This search seeks the biaxial strain in the (11-20) plane for which LuYO3 (P3m1) has a volume per atom of 12.962 Å³, with a tolerance of 0.030 Å³. Each run is a PET-MAD-S 1.6 calculation performed in UPET. Calculations are available only at the following settings: -2, -1, 0, +1 and +2 %.

Starting at +2 %, one obtains 13.402 Å³. So far the value is too high. It is known that stretching a crystal usually gives it more volume. The search therefore moves to 0 %, and the result is 13.111 Å³.

A linear estimate from the two latest runs gives approximately -1.0 %. The nearest available setting is -1 %, where the result is 12.973 Å³. This agrees with the target of 12.962 Å³ within the tolerance, and the search ends after three runs.

The table that follows lists each of the runs described above, ordered as they were performed.

\begin{tabular}{lr}
\hline
strain (\%) & volume per atom (Å³) \\
\hline
2 & 13.402 \\
0 & 13.111 \\
-1 & 12.973 \\
\hline
\end{tabular}